Which of 12 crystals of space group P6_3/mmc has a volume per atom of 13.16 Å³, to within 0.50 Å³? We calculate the volume per atom with PBE in VASP, one candidate at a time.

We start from the mean atomic mass of the candidates, known in advance and given in the following table.

```
candidate  mean atomic mass (u)
Ho9VRe3Pb                164.37
Ho9V4Ge                  125.77
LiNbO2                    32.96
Ho2FeSi3                  78.33
K3Bi                      81.57
ScAu3                    158.97
BiF3                      66.49
Y3Mn6NiC2                 56.59
MnInPt                   121.61
LaZnCo2                   80.54
Hf3Al3C5                  61.50
Hf9CoMo4                 146.37
```

A useful guide comes from earlier results for crystals of space group P6_3/mmc. Those with a higher mean atomic mass mostly have a larger volume per atom, so we pick candidates with this in mind. First we calculate Ho9V4Ge and find 25.11 Å³. This is too high, so we turn to a crystal with a lower mean atomic mass: BiF3, whose mean atomic mass is 66.49 u. It gives 13.38 Å³. This value is within the tolerance, so this crystal is the one we wanted.